### TiTaNbN3 (P3m1): finding the pressure that gives the wanted density

The question here is which pressure brings the density of TiTaNbN3 (P3m1) to 10.04 g/cm³, within 0.01 g/cm³. I ran PBEsol in VASP to find it. The available runs cover 0, 3, 6 and 9 GPa and nothing in between.

At 0 GPa the result is 9.95 g/cm³. With the value too low, I used what is known from physics: pressure raises the density. That pointed me to 3 GPa, and the run gave 10.04 g/cm³. That is within the tolerance, so I ended the search here after two runs.